# Finding the biaxial strain in the (100) plane that gives La2ScAlO6 (C2/m) a wanted mean nearest-neighbour distance

The task is to find the biaxial strain in the (100) plane at which the mean nearest-neighbour distance of La2ScAlO6 (C2/m) reaches 2.038 Å, within 0.002 Å. We answer it with PBEsol calculations in SIESTA 5.4.2. Here the available settings are -1.5, 0, +1.5 and +3 %, and results exist for no others.

The first run, at 0 %, gives 2.025 Å.

As the value we have is too low, we use the fact that stretching a crystal usually moves its atoms apart to decide where to go next. This points to +3 %, for which the calculation gives 2.048 Å.

A straight line through the last two runs reaches the target at about +1.7 %. The nearest available setting is +1.5 %, which gives 2.037 Å.

That is close enough to the target, and the search is complete after three runs.